## Crystals of two elements screened for a given Young's modulus

Which of 14 crystals of two elements has a Young's modulus of 172 GPa, within 10 GPa? Candidates were calculated one at a time with r2SCAN in the unnamed plane-wave code. Each candidate's volume per atom, known from previous calculations, is shown in the table below.

| candidate | volume per atom (Å³) |
|---|---|
| CoCu3 (Cu3Au type) | 11.57 |
| Lu2O3 (P-4m2) | 14.64 |
| AlW3 (Pm-3n) | 15.36 |
| Al2Se3 (Immm) | 21.35 |
| SiSn3 (Fmm2) | 32.85 |
| TaAg5 (C2/m) | 17.20 |
| NbMo (P4/nmm) | 16.70 |
| Mg3Bi2 (P-3m1) | 27.91 |
| ReGe2 (C2/m) | 16.10 |
| InBi (Pmmn) | 29.87 |
| TaGa3 (I4/mmm) | 15.55 |
| Be2C (antifluorite) | 6.72 |
| V7Co (I4/mmm) | 12.69 |
| WSn2 (P6_422) | 19.43 |

Among crystals of two elements, earlier results had shown that the Young's modulus was mostly lower where the volume per atom was larger. The candidates were picked with this in mind.

1. For TaAg5, the first candidate, the Young's modulus came out as 107 GPa.
2. Being too low, the result pointed to a smaller volume per atom. Lu2O3 (14.64 Å³) was calculated next and gave 130 GPa.
3. From the last two results, a linear estimate placed the target near a volume per atom of 9.97 Å³. The candidate closest to this, CoCu3 with 11.57 Å³, gave 167 GPa.

This crystal met the target within the tolerance, so the search ended here.